# Finding the biaxial strain in the plane normal to [001] that gives Ti3Al (P6_3/mmc) a chosen pressure

This search looks for the biaxial strain in the plane normal to [001] that gives Ti3Al (P6_3/mmc) a pressure of -3.9 GPa ± 0.2 GPa. The runs are made with PBE in the unnamed plane-wave code. The available settings are limited to -4.25, -4.07, -2.05, -1.7, -1.35, -1.3, +0.48, +0.71, +1.34, +2.13, +2.51 and +3.09 %.

The first run is at +1.34 % and gives -2.0 GPa.

So far the value is too high. It is known that stretching a crystal lowers the pressure in it. This points to +3.09 % as the next setting. The result is -4.0 GPa. This matches the target of -3.9 GPa within the tolerance. The search stops here.